### Selecting one of the films with (110) faces by its ionisation energy

Our task is to find, among 13 films with (110) faces, a crystal whose ionisation energy equals 6.09 eV within 0.10 eV. Calculations with HSE06 in VASP are carried out for one candidate at a time. The geometries were not optimized anew: they had been relaxed beforehand with PBE. The table below lists the band gap of the candidates, as obtained in earlier calculations.

| candidate | crystal structure | film | band gap (eV) |
|---|---|---|---|
| SiGeO4(110) | C222_1 | 15.2 Å | 5.81 |
| ZnSe(110) | zinc blende | 10.1 Å | 2.76 |
| RbKAu2(110) | Heusler | 5.8 Å | 1.33 |
| Li2S(110) | antifluorite | 6.1 Å | 4.15 |
| SiGe(110) | zinc blende | 15.8 Å, H-capped | 1.53 |
| BaTe(110) | rock salt | 5.0 Å | 3.14 |
| AlHO2(110) | Pnma | 6.9 Å | 4.79 |
| HgTe(110) | zinc blende | 11.8 Å | 0.90 |
| AlN(110) | zinc blende | 6.2 Å | 3.67 |
| In2AsP(110) | – | 8 Å, As at the surface | 1.74 |
| MgSnPb4S6(110) | P2/m | 10.8 Å | 1.18 |
| Pb2ClOF(110) | Cmme | 8.0 Å | 3.54 |
| TiC(110) | zinc blende | 11.7 Å | 0.81 |

For films with (110) faces, earlier results indicate that the ionisation energy is mostly higher where the band gap is larger. The choice of candidate is guided accordingly.

1. Starting with RbKAu2(110), we obtain 3.55 eV.
2. Too low a value calls for a larger band gap. The next candidate is Li2S(110), at 4.15 eV, and it yields 6.05 eV.

The result matches the target of 6.09 eV within the tolerance, so this is the crystal we were looking for.